Determination of the pressure at which Pb2TeSe (R-3m) attains a specified mean nearest-neighbour distance

Calculations with PBEsol in VASP are used to establish the pressure that gives Pb2TeSe (R-3m) a mean nearest-neighbour distance of 3.0618 Å, to within 0.0020 Å. Only the settings 0, 0.5, 1 and 2 GPa can be used for runs.

The initial run is carried out at 1 GPa and gives 3.0815 Å.

So far the value is too high. It is known that pressure usually brings the atoms closer together, and the search is therefore moved to 2 GPa, where 3.0628 Å results.

The target of 3.0618 Å is thus reached at 2 GPa, with 3.0628 Å.